# Finding the right band gap among crystals that contain fluorine

Which of these 10 crystals that contain fluorine has a band gap of 6.756 eV, give or take 0.200 eV? We work through them one by one with PBEsol+D3 runs in SIESTA 5.4.2.

Each candidate's formation energy is known from previous calculations and listed below.

```
candidate	structure	formation energy (eV/atom)
CaF2	fluorite	-4.3025
Rb4Cl3F	Pm-3m	-2.3807
Ca4H7F	P-43m	-1.1431
NaMgF3	cubic perovskite	-3.4021
KMgF3	cubic perovskite	-3.6210
Rb2NaAlF6	Fm-3m	-3.3714
CaCdF4	Pmmn	-3.2095
Ca4H3F5	P-43m	-2.8702
BaIF	P4/nmm	-3.2858
Li4NF	I4_1/a	-1.4150
```

The choice is guided by earlier results for crystals that contain fluorine, where a higher formation energy mostly came with a smaller band gap.

1. First candidate: Li4NF, with a band gap of 2.211 eV.
2. Below target. Next is KMgF3, with a lower formation energy (-3.6210 eV/atom). Result: 7.106 eV.
3. Linear estimate: a formation energy of about -3.4633 eV/atom. The nearest remaining candidate is NaMgF3 (cubic perovskite) at -3.4021 eV/atom, which gives 5.933 eV.

Stopping the search for now, with the target of 6.756 eV not reached. Based on the rule behind the search and the results in hand, the crystal would need a formation energy in the range -3.6210 eV/atom to -3.4021 eV/atom, and none of the remaining candidates is in that range. The closest value came from KMgF3: 7.106 eV.